This section determines the biaxial strain in the (001) plane at which the density of SiGe3Sn4 (Cm) reaches 5.25 g/cm³, within 0.02 g/cm³. The answer is obtained from PBEsol calculations in GPAW. The available runs are restricted to the settings -3, -1.5, 0, +1.5 and +3 %.

The initial run is made at 0 % and gives 5.33 g/cm³.

As the current value is too high and stretching a crystal usually lowers its density, the search moves to +1.5 %. The result there is 5.24 g/cm³. The result agrees with the target of 5.25 g/cm³ within the tolerance, so no further run is needed.